The task is to find which of 8 crystals of four elements comes to an effective electron mass of 0.39 mₑ, allowing 0.03 mₑ. The candidates are calculated with mBJ in VASP, one at a time. A separate method, r2SCAN, was used to relax the crystal structures before these calculations were made.

The following table shows the band gap of the candidates, which is known from earlier calculations.

```
candidate	structure	band gap (eV)
HgPb2B2O6	R-3m	3.264
Mg2ZrHfO6	P4/mmm	2.986
Rb2KAlF6	Fm-3m	10.460
Mg2Zn2CdO5	R3m	1.980
TaNbAl2O8	Cmmm	2.658
Zr2HfTiO8	I-42m	4.376
MgZnCd2S4	P3m1	2.969
CaAg2SiS4	I222	1.596
```

For crystals of four elements, previous calculations suggest that a larger band gap usually goes together with a larger effective electron mass. The search made use of this trend.

The first candidate is Mg2Zn2CdO5, and its effective electron mass comes out as 0.52 mₑ.

The value is too high. The next choice is therefore CaAg2SiS4, which has a smaller band gap of 1.596 eV, and its result is 0.38 mₑ.

The result is within the tolerance, which means this crystal is the answer, found after two runs.